### ZrSi (Pnma): setting the density of states near the Fermi level by adjusting the thickness of a film with (100) faces

You wanted to know what thickness of a film with (100) faces brings the density of states near the Fermi level of ZrSi (Pnma) to 0.556 states/eV per atom, give or take 0.006 states/eV per atom. I ran PBE calculations in Quantum ESPRESSO 7.5 to find out. Bear in mind that the structures were relaxed with a different method, PBEsol, before these runs. The set-up only allows runs at 3.5, 6.9, 10.4 and 13.9 Å, so I can't check any intermediate values.

I started at 13.9 Å, which gave 0.527 states/eV per atom.

The first run used a setting at one end of the range, and its result was too low. That leaves only the settings on one side, so I tried 6.9 Å next, which gave 0.554 states/eV per atom.

That falls within the tolerance, so no further runs were needed.